Finding the biaxial strain in the (001) plane that gives Si2P2O (Cmc2_1) a chosen effective hole mass

At what biaxial strain in the (001) plane does the effective hole mass of Si2P2O (Cmc2_1) reach 0.779 mₑ, within 0.010 mₑ? Calculations with PBE in GPAW answer this. Only -2, -1, 0, +1 and +2 % are open to calculation.

The first run, at 0 %, gives 0.844 mₑ.

The value is too high, and one point gives no direction. A second run at -2 % gives 0.707 mₑ.

A linear estimate from the last two points gives about -0.9 %. We run the closest available setting, -1 %, and get 0.774 mₑ.

Close enough to the target of 0.779 mₑ. The search ends after three runs.